At what biaxial strain in the (001) plane does the minimum direct gap of HfO2 (Pca2_1) reach 4.42 eV, within 0.01 eV? Calculations with PBE in Quantum ESPRESSO 7.5 answer this. For this search, the available settings are -3.6, -2.4, -1.2 and 0 %. Values in between cannot be calculated.

Run one is at 0 %. It yields 4.69 eV. At the end of the range, the first run gave a value that is too high. That leaves settings on one side only. Next is -1.2 %, which gives 4.64 eV. Right direction, too short a step. We go on to -2.4 % and get 4.55 eV. Next comes a linear estimate. The last two runs point to about -4.1 %. At -3.6 %, the closest setting, the result is 4.42 eV. This is close enough to 4.42 eV. The answer is -3.6 %, with 4.42 eV, after four runs.